The aim was to find the thickness of a film with (100) faces that brings the mean nearest-neighbour distance of NbPSe (Immm) to 2.41 Å, within 0.01 Å. The calculations used PBEsol in the unnamed plane-wave code. Runs can be performed at 3.4, 5.1, 6.9 and 8.6 Å, and at no other setting.

A first calculation at 5.1 Å yielded 2.43 Å. Since one run alone gives no direction and the value was too high, a second run followed at 8.6 Å. It yielded 2.45 Å. The last step went the wrong way, so the next run was at 3.4 Å, on the other side. It gave 2.41 Å. This lies within the tolerance of the target value. No further runs are needed.